We look among 8 crystals of space group P3m1 that contain sulfur for a density of 4.182 g/cm³, within 0.070 g/cm³. The density is computed for a single candidate at a time, using LDA in SIESTA. The table below gives the mean atomic mass of each candidate, which is known in advance.

```
candidate   mean atomic mass (u)
ZrSnSe2S2                     72
Mg2Cd4SeS5                    61
Hg6Se5S                      136
Al2CuSnS5                     44
LiGaS2                        35
Zn6Se5S                       68
Cd6Se5S                       92
NbMoSeS3                      61
```

A rule of thumb guides the next pick. In earlier results for crystals of space group P3m1 that contain sulfur, those with a higher mean atomic mass mostly have a higher density.

For LiGaS2, the first candidate, the density is 3.047 g/cm³.

To bring the value up, we need a higher mean atomic mass. Mg2Cd4SeS5 has 61 u and gives 4.240 g/cm³.

This is the crystal the search was looking for.